At which share of Mg replaced by Zn does MgTe (zinc blende) reach a volume per atom of 34.4 Å³, within 0.2 Å³? We answer this with PET-OMat-S calculations in UPET. Any run has to use one of 0, 25, 50, 75 and 100 %.

A first run at 25 % returns 33.3 Å³. That is too low, and one run does not show which way to go, so a second run follows at 0 %. It gives 34.5 Å³. With 34.5 Å³ at 0 %, the target of 34.4 Å³ is met after two runs.